**Screening crystals of space group I-4 for a given formation energy**

The aim is to find, among 12 crystals of space group I-4, one whose formation energy equals −1.441 eV/atom within 0.060 eV/atom. Candidates are calculated one at a time with PBEsol, using VASP. Earlier calculations give the mean nearest-neighbour distance for every candidate, as listed in the following table.

```
candidate    mean nearest-neighbour distance (Å)
MgHgGe2As4                                  2.49
CdCuAgGeTe4                                 2.61
Be2GeSnSb4                                  2.51
ZnHgSnS4                                    2.37
InAgAuBSe4                                  2.27
GaCuHg2Te4                                  2.63
ZnAu2SiSe4                                  2.40
CdAgAuSiSe4                                 2.42
GaCuSiSe4                                   2.33
Zr5HfN8                                     2.05
HfSnS4                                      2.39
Zr2TiSiO8                                   1.82
```

The choice of candidates follows a trend from earlier results for crystals of space group I-4: a larger mean nearest-neighbour distance mostly comes with a higher formation energy.

As the first candidate, CdCuAgGeTe4 has a formation energy of −0.124 eV/atom. Since the result exceeds the target, the next candidate has a smaller mean nearest-neighbour distance. This is InAgAuBSe4 (2.27 Å), which gives −0.153 eV/atom. This is above the target, so a crystal with a smaller mean nearest-neighbour distance is next: Zr5HfN8, with 2.05 Å. It gives −1.478 eV/atom. The search is thus complete after three runs, with this crystal as the result.